To determine at which strain along [001] under uniaxial stress the band gap of ZnSnPbSe4 (I-4) comes to 0.504 eV (within 0.005 eV), we performed a series of LDA calculations with the unnamed plane-wave code. Prior to these calculations, all structures were relaxed with r2SCAN. Runs can be carried out only at -2, -1, 0, +1 and +2 %, with no intermediate settings.

Starting at 0 %, we obtain 0.557 eV. This is too high, and since a single run does not show which direction to take, a second run was made at +1 %, giving 0.583 eV. According to a linear estimate from the last two runs, the target is reached at about −2.0 %. At −2 %, the closest available setting, we find 0.506 eV. This agrees with the target of 0.504 eV within the tolerance, and the search therefore ends here.

All runs described above are summarised below, listed in the sequence in which they were performed.

```
strain (%),band gap (eV)
0,0.557
1,0.583
-2,0.506
```